At which share of Te replaced by Se does the lattice parameter c of ZnBeTe2 (R3m) reach 19.854 Å, within 0.080 Å? This is determined by calculations with r2SCAN+D3(BJ)-ATM+SOC in the unnamed code. No settings other than 0, 33.3, 50, 83.3 and 100 % were considered in the calculations.

First, a run at 83.3 % is performed, giving 19.081 Å. As the value is too low and a single run gives no direction, a further run at 33.3 % is required. It gives 19.832 Å. The target 19.854 Å is thereby reached within the tolerance, and no further runs were made.